Which of 9 crystals that contain gallium has a band gap of 2.653 eV, within 0.090 eV? We calculate the band gap with mBJ in VASP, one candidate at a time. The crystal structures were relaxed beforehand with a different method, PBEsol. Each candidate comes with a known mean atomic mass, listed here:

| candidate | mean atomic mass (u) |
|---|---|
| AlGa4Sb5 (I-4) | 91 |
| GaAgSeS (Cc) | 72 |
| GaInCu2Se4 (I-4) | 78 |
| Al2GaIn2As5 (Imm2) | 73 |
| ScAlGaInN4 (P2/m) | 39 |
| GaNO4 (I-4) | 25 |
| GaInSb2 (P-4m2) | 107 |
| AlGaIn2P4 (Cm) | 56 |
| Ga2InP3 (R3) | 58 |

To choose, we use what earlier results show for crystals that contain gallium. Those with a higher mean atomic mass mostly have a smaller band gap.

We begin with Ga2InP3 and get 1.940 eV. Too low. The next candidate should have a lower mean atomic mass. We choose AlGaIn2P4, whose mean atomic mass is 56 u, and get 2.095 eV. This is too low, so we go to a crystal with a lower mean atomic mass. That is ScAlGaInN4, with 39 u. Its result is 2.924 eV. So far the results point to a window. The wanted crystal should have its mean atomic mass between 39 u and 56 u. That follows from the data and from the rule we searched by. But no untried candidate sits in that window, so the search closes empty. Closest so far: ScAlGaInN4, with 2.924 eV.